# Tuning the volume per atom of MgTi2O5 (Cmcm) by biaxial strain in the (001) plane

Aim of this experiment: find the biaxial strain in the (001) plane that brings the volume per atom of MgTi2O5 (Cmcm) to 11.53 Å³ (tolerance 0.02 Å³). Method: PET-MAD-S 1.6, as implemented in UPET. The runs can only be carried out at the following settings: 0, +1, +2 and +3 %.

We begin with 0 %, which yields 11.38 Å³. Known from physics: stretching a crystal usually gives it more volume. With the current value too low, the search moves to +2 % and obtains 11.67 Å³. A straight line through the two latest points gives about +1.0 %. We run the nearest available setting, +1 %, and get 11.52 Å³. That is close enough to the target, and no further run is needed.